Task: among 12 crystals that contain sulfur, find one with a shear modulus of 27 GPa, within 1 GPa. The shear modulus is calculated one candidate at a time with PET-MAD-S 1.6+D3(BJ) in UPET. Below, the formation energy of each candidate, taken from earlier calculations.

| candidate | structure | formation energy (eV/atom) |
|---|---|---|
| HfSnS4 | Imma | -1.2142 |
| ZrSn3S8 | P-3m1 | -0.8939 |
| MgBeHgS3 | P3m1 | -0.9739 |
| TiSn4Se2S8 | P3m1 | -0.7394 |
| Sb4Te2SeS3 | Pm | -0.2001 |
| Mg3Te2S | I-4m2 | -1.2432 |
| Al4Te2SeS | P31m | -0.6320 |
| ZrHfTi2S8 | P3m1 | -1.7225 |
| Bi4TeSe3S2 | Cm | -0.4549 |
| Cd3HgSe2S2 | Pm | -0.6596 |
| GaInSeS | Cm | -0.7168 |
| Bi6Te3Se4S2 | P-1 | -0.3664 |

For crystals that contain sulfur, a higher formation energy has mostly come with a lower shear modulus in earlier results, and the choice uses this.

A first run on Bi4TeSe3S2 returns a shear modulus of 21 GPa.

Below target, so MgBeHgS3 is chosen for its lower formation energy of -0.9739 eV/atom. It yields 21 GPa.

Too low. A crystal with a lower formation energy comes next: ZrHfTi2S8, at -1.7225 eV/atom. It gives 27 GPa.

That matches 27 GPa within the tolerance, so this is the crystal.